### Strain along [110] under uniaxial stress as a handle on the minimum direct gap of AlIn2As3 (I-4m2)

Using PBEsol in VASP 6.6.1, we vary the strain along [110] under uniaxial stress for AlIn2As3 (I-4m2) until its minimum direct gap comes to 0.239 eV, within 0.004 eV. Runs are possible only at the following settings: -3, -2, -1 and 0 %.

The search begins with a run at 0 %, which gives 0.266 eV. Since the first run already used a setting at the edge of the range and gave too high a value, only one direction is left. The run with -2 % gives 0.211 eV. A linear estimate from the last two runs puts the target near -1.0 %. We run at -1 %, the closest setting available, and get 0.239 eV. This meets the target of 0.239 eV within the tolerance, so no further runs are needed. In total the search took three runs.